At which strain along the line at right angles to a shortest lattice vector under uniaxial stress does the minimum optical phonon frequency of NbS2 (single layer) reach 111.2 cm⁻¹, within 2.0 cm⁻¹? Calculations with GFN1-xTB in tblite answer this. The available settings are -1, 0, +1 and +2 %. No others can be used.

The first run, at 0 %, gives 126.1 cm⁻¹.

The result exceeds the target. We need a second point to find the direction. At +2 % we get 105.7 cm⁻¹.

The last two runs suggest, on a straight line, about +1.5 %. So the next run is at +1 %, the nearest setting. It gives 116.6 cm⁻¹.

Between the neighbouring settings +1 % and +2 %, the result passes the target of 111.2 cm⁻¹. Neither result is within the tolerance. The closest value is 116.6 cm⁻¹, from +1 %. A straight line between the two points meets the target at about +1.5 %.